Target: a band gap of 1.43 eV, within 0.06 eV, among 11 crystals of space group R-3m. Calculations run one candidate at a time, with PBE+D3 in Quantum ESPRESSO. Relaxation was done separately, with PBE+D3(BJ), ahead of these calculations.

The table gives the mean atomic mass of each candidate, known in advance.

\begin{tabular}{lr}
\hline
candidate & mean atomic mass (u) \\
\hline
GaS & 51 \\
InCuCl4 & 53 \\
InAuCl4 & 76 \\
Bi2Se3 & 131 \\
Bi2Te3 & 160 \\
GeBi2I2 & 149 \\
Bi4Se3 & 153 \\
ZnCl2 & 45 \\
As2Te2Se & 97 \\
Ga2Te2Se & 95 \\
Sb2S3 & 68 \\
\hline
\end{tabular}

Earlier results for crystals of space group R-3m show that those with a higher mean atomic mass mostly have a smaller band gap. This guides the choice.

1. The first candidate is Bi4Se3. Its band gap comes out as 0.00 eV.
2. Since the value is too low, As2Te2Se is tried next for its lower mean atomic mass of 97 u. It gives 0.24 eV.
3. That is below the target, so the next candidate should have a lower mean atomic mass: InCuCl4, whose mean atomic mass is 53 u. It gives 0.49 eV.
4. To raise the result, the next crystal has a lower mean atomic mass: ZnCl2, at 45 u. Its calculation gives 4.21 eV.
5. The last two results give a linear estimate of about 51 u for the mean atomic mass. Among the remaining crystals GaS is closest, at 51 u. It gives 1.42 eV.

This is the crystal sought, and the search ends.